# Finding the biaxial strain in the (10-10) plane that gives Ag5Sn (R32) a chosen mean nearest-neighbour distance

The question is which biaxial strain in the (10-10) plane brings the mean nearest-neighbour distance of Ag5Sn (R32) to 2.871 Å, within 0.004 Å. Runs with vdW-DF-cx in SIESTA are used to find it. Runs could be carried out at 0, +1.2, +2.4 and +3.6 % and at no other setting.

The search begins at 0 %, which gives 2.927 Å.

The first run was made at an extreme setting. Its result was too high. This left only the settings on one side as candidates. The next choice was +1.2 %, which gave 2.903 Å.

Following a straight line through the two latest results, the target should lie near +2.8 %. The run is made at +2.4 % and yields 2.873 Å.

This value is within the tolerance. The search ends after three runs.